### Mg2Si (antifluorite): setting the heat capacity at 300 K with the share of Si replaced by Sn

The question here is at which share of Si replaced by Sn the heat capacity at 300 K of Mg2Si (antifluorite) reaches 22.82 J/(K·mol of atoms), within 0.06 J/(K·mol of atoms). We answer it with PBEsol calculations in VASP 6.6.1. The available settings are limited to 0, 25, 50, 75 and 100 %.

The first run, at 25 %, gives 23.21 J/(K·mol of atoms). Too high so far. To see which way the value moves, we make a second run at 75 %, which gives 23.79 J/(K·mol of atoms). The last step went the wrong way, so we try 0 %, on the other side. It gives 22.85 J/(K·mol of atoms). This is close enough to the target, and no further runs are needed.